The aim is to find the biaxial strain in the (0001) plane at which the mean nearest-neighbour distance of Li2HfMoO6 (R3) reaches 1.9465 Å, within 0.0010 Å. Calculations with PBEsol in Quantum ESPRESSO answer this. Calculations could be carried out at -1.6, -0.8, 0, +0.8 and +1.6 % and at no other settings.

Run one is at 0 %, with a result of 1.9361 Å. The result so far is too low. It is known that stretching a crystal usually moves its atoms apart. The next run therefore uses +1.6 %. It gives 1.9460 Å. This is close enough to the target value of 1.9465 Å. The search therefore ends.